## The biaxial strain in the (100) plane that gives RbYCdN2 (P222) a chosen mean nearest-neighbour distance

Runs with PET-OMAD-S in UPET search for the biaxial strain in the (100) plane that brings the mean nearest-neighbour distance of RbYCdN2 (P222) to 2.487 Å, within 0.003 Å. The available settings are -2.4, -1.2, 0, +1.2 and +2.4 %, and nothing in between can be run.

At 0 %, the first result is 2.471 Å.

Because stretching a crystal usually moves its atoms apart, a value that is too low calls for a move toward +1.2 %. There the result is 2.485 Å.

This lies within the tolerance. Done in two runs.